This entry searches 12 crystals that contain tungsten for a formation energy of −0.3618 eV/atom, allowing a deviation of 0.0300 eV/atom. Each candidate is calculated separately with r2SCAN in VASP 6.6.1. The mean atomic mass is already known for each candidate and is listed below:

| candidate | mean atomic mass (u) |
|---|---|
| VWSi4 (Cmmm) | 57.85 |
| WMoN2 (Pmc2_1) | 76.95 |
| WSiAs (P4/nmm) | 95.62 |
| TaW2 (Fmmm) | 182.88 |
| AlWCN (P3m1) | 59.21 |
| WMoC (Pna2_1) | 97.27 |
| TiAl3Co3W (R-3m) | 61.18 |
| TiCu2AgW (I4mm) | 93.33 |
| TiW2MoO8 (Cm) | 53.29 |
| Al3W2 (I4/mmm) | 89.73 |
| CoCu4IrWMo (Amm2) | 98.14 |
| TaW (CsCl type) | 182.39 |

The selection is guided by a trend found earlier for crystals that contain tungsten: those with a higher mean atomic mass tend to have a higher formation energy.

The search begins with WMoC. Its formation energy is calculated to be −0.1091 eV/atom.

As the result exceeds the target, the next candidate should have a lower mean atomic mass. Al3W2, with 89.73 u, gives 0.0660 eV/atom.

The outcome for Al3W2 departs from what the mean atomic mass would suggest, moving away from the target. With this in mind, the search is continued. Since the value is too high, TiAl3Co3W is calculated next, its mean atomic mass (61.18 u) being lower. The result is −0.1695 eV/atom.

A lower mean atomic mass is called for, as the last value was too high. For VWSi4, with a mean atomic mass of 57.85 u, the calculation gives −0.3533 eV/atom.

This crystal therefore meets the requirement, and the search ends.